The task is to find a crystal with a Debye temperature of 430.89 K, within 20.00 K, among 9 crystals of space group R-3m. Calculations run one by one with PET-OMat-S in UPET 0.3.1. Each candidate's mean atomic mass is known in advance:

| candidate | mean atomic mass (u) |
|---|---|
| YSc6N7 | 32.62 |
| SiC5N8 | 14.30 |
| MnMo3 | 85.70 |
| ErNbC2 | 71.05 |
| Sc2AlInN4 | 35.97 |
| Hf3Sn3N8 | 71.69 |
| NbAlC2 | 35.98 |
| MnFe3 | 55.62 |
| Zr2FeAu3 | 138.20 |

The search relies on earlier results for crystals of space group R-3m. In these, the Debye temperature is mostly lower where the mean atomic mass is higher.

The search starts with MnFe3, which gives 468.49 K.

The result is above the target. ErNbC2 has a higher mean atomic mass (71.05 u) and is tried next. It gives 560.11 K.

ErNbC2 went the wrong way. So the mean atomic mass alone does not decide the result. The search continues. With the value too high, MnMo3 comes next for its higher mean atomic mass of 85.70 u, and it gives 416.41 K.

With 416.41 K, MnMo3 meets the target. Three runs were needed.